Goal: a maximum zone-centre phonon frequency without LO shift of 431.45 cm⁻¹, within 10.00 cm⁻¹, among 12 crystals of space group Cm. Method: PET-MAD-S 1.6 in UPET, applied to one candidate after another.

For each candidate, earlier calculations provide the mean nearest-neighbour distance. These values are collected below.

| candidate | mean nearest-neighbour distance (Å) |
|---|---|
| Al8As5P3 | 2.407 |
| In4AsP3 | 2.567 |
| Na2HgSiTeSe3 | 2.515 |
| Li4Cu3Au3Ge2 | 2.601 |
| Al2GaIn3As3N3 | 2.107 |
| Al2Ga3InSb6 | 2.672 |
| TaWSi3Ge | 2.627 |
| Al5SbAs3P3 | 2.418 |
| W2MoN3 | 2.159 |
| Ti3NbSi8 | 2.480 |
| Al8GaInSb10 | 2.678 |
| MgGe2SnN4 | 1.906 |

For crystals of space group Cm, mean nearest-neighbour distance and maximum zone-centre phonon frequency without LO shift tend to move in opposite directions. A larger mean nearest-neighbour distance mostly means a lower maximum zone-centre phonon frequency without LO shift. This trend steers the search.

The first candidate is In4AsP3. Its maximum zone-centre phonon frequency without LO shift comes out as 314.49 cm⁻¹.

Below the target, so we move to a smaller mean nearest-neighbour distance. Al8As5P3 (2.407 Å) yields 449.99 cm⁻¹.

Drawing a straight line through the last two results gives about 2.429 Å for the mean nearest-neighbour distance. Of those left, Al5SbAs3P3 (2.418 Å) is nearest: 459.81 cm⁻¹.

The rule of thumb does not hold for Al5SbAs3P3. Its result moved away from the target. Clearly, the mean nearest-neighbour distance is not the only factor. We are above the target. We pick a crystal with a larger mean nearest-neighbour distance. That is Ti3NbSi8, with 2.480 Å, and it gives 462.91 cm⁻¹.

Ti3NbSi8 did not behave as the rule of thumb predicts. Its result is further from the target. The mean nearest-neighbour distance is only part of the picture. We are above the target. We pick a crystal with a larger mean nearest-neighbour distance. That is Na2HgSiTeSe3, with 2.515 Å, and it gives 435.78 cm⁻¹.

That crystal meets the target of 431.45 cm⁻¹. The search ends after five runs.